At which thickness of a film with (100) faces does the mean nearest-neighbour distance of Be3Ni (I4/mmm) reach 2.1649 Å, give or take 0.0004 Å? Calculations with PBEsol in GPAW can answer that. Results can be obtained for 4.7, 6.3, 7.8 and 9.4 Å and nothing in between.

The first run, at 6.3 Å, gives 2.1659 Å. The value is above the target, and it is not yet clear which way the setting should change. At 4.7 Å the result is 2.1649 Å. This is close enough to the target of 2.1649 Å, and the search stops.